Find the biaxial strain in the (0001) plane for which the density of AlGaIn2O6 (R3) equals 6.213 g/cm³, within 0.010 g/cm³. The calculations use MACE-MPA-0 and run in MACE 0.3.16. Only the following settings can be computed: -1.6, -0.8, 0, +0.8 and +1.6 %.

First, a run at 0 %. This gives 6.271 g/cm³. The value so far is too high. We know that stretching a crystal usually lowers its density. So the next setting is +1.6 %, on the side this points to. It gives 6.155 g/cm³. By a linear estimate, the target is reached at about +0.80 %. We take +0.8 %, the nearest setting. The run gives 6.213 g/cm³. This meets the target of 6.213 g/cm³ within the tolerance. The search took three runs.